Finding the right biaxial strain in the (001) plane for a chosen band gap in SnSiO4 (Cmmm)

We look for the biaxial strain in the (001) plane that gives SnSiO4 (Cmmm) a band gap of 2.527 eV, within 0.030 eV. Each run is a PW91 calculation in PySCF. The atom positions and cell shapes come from an earlier relaxation with PBEsol. Runs were possible at a fixed set of settings only. These were -3, -2, -1 and 0 %.

The search begins at 0 %, with a result of 1.998 eV. With -1 %, the value is 2.166 eV. This setting comes next because the first run, at one end of the range, gave a value that was too low. Only one side was left to try. A linear estimate puts the target at roughly -3.1 %. We try -3 %, the nearest setting, and get 2.516 eV. This is close enough to the target of 2.527 eV. The search stops after three runs.

Below is a list of every run, from first to last.

```
strain (%),band gap (eV)
0,1.998
-1,2.166
-3,2.516
```